Locating a crystal with a specified estimated Vickers hardness among crystals that contain gallium

Target: an estimated Vickers hardness of 5.54 GPa, within 0.09 GPa, among 8 crystals that contain gallium. Candidates are calculated sequentially with PBEsol in VASP 6.6.1. Values of volume per atom from earlier calculations are available for all candidates:

```
candidate	structure	volume per atom (Å³)
AlGa2InAs4	P-4m2	24.1
Al2GaSb2As	Imm2	26.9
AlGa2InP4	P-4m2	21.4
Ga4SbAs3	I-42m	24.1
AlGa4As5	I-4	22.8
AlGa2InSb4	Amm2	30.2
GaIn2SbAs2	Cm	28.3
AlGaSbAs	Cm	25.8
```

Earlier results for crystals that contain gallium show that those with a larger volume per atom mostly have a lower estimated Vickers hardness, and this guides the choice of the next candidate.

We begin with AlGa2InSb4, which gives 4.00 GPa. Since the value is too low, AlGaSbAs is tried next because of its smaller volume per atom of 25.8 Å³. Its result is 4.99 GPa. A linear estimate from the last two results suggests a volume per atom of roughly 23.4 Å³. The nearest remaining candidate is AlGa4As5, at 22.8 Å³, which yields 6.39 GPa. The result lies above the target. We therefore move to a larger volume per atom and try AlGa2InAs4 (24.1 Å³), which gives 5.58 GPa. This is the crystal the search was looking for, so it ends here.